**Finding a target density among crystals of two elements**

Out of 15 crystals of two elements, we look for a crystal whose density comes to 3.0 g/cm³, allowing 0.3 g/cm³. Its density is computed candidate by candidate with PBEsol+D3(BJ)+ATM in GPAW. For each candidate, the mean atomic mass is known in advance, as shown in the following table.

| candidate | structure | mean atomic mass (u) |
|---|---|---|
| TiTe2 | CdI2 type | 101.02 |
| Fe3Ge | Fm-3m | 60.04 |
| Ti3Sn | Fm-3m | 65.58 |
| PdTe | NiAs type | 117.01 |
| TiRh3 | Cu3Au type | 89.15 |
| TiAg | P4/nmm | 77.87 |
| Ti3Ta | Fm-3m | 81.14 |
| MgS3 | Pmm2 | 30.12 |
| InPd | CsCl type | 110.62 |
| ZnS | zinc blende | 48.72 |
| CuAu | P4/mmm | 130.26 |
| Li2S | antifluorite | 15.31 |
| PtSe2 | CdI2 type | 117.67 |
| IrSn2 | fluorite | 143.21 |
| TiCo | CsCl type | 53.40 |

Since earlier results for crystals of two elements show that a higher mean atomic mass mostly goes with a higher density, the mean atomic mass of each candidate serves as a guide in choosing which one to try.

1. For the first candidate, Ti3Ta, the density is found to be 8.4 g/cm³.
2. Since the value lies above the target, we turn to a crystal with a lower mean atomic mass, namely MgS3 with 30.12 u, and obtain 2.9 g/cm³.

This crystal is therefore the one the search was looking for.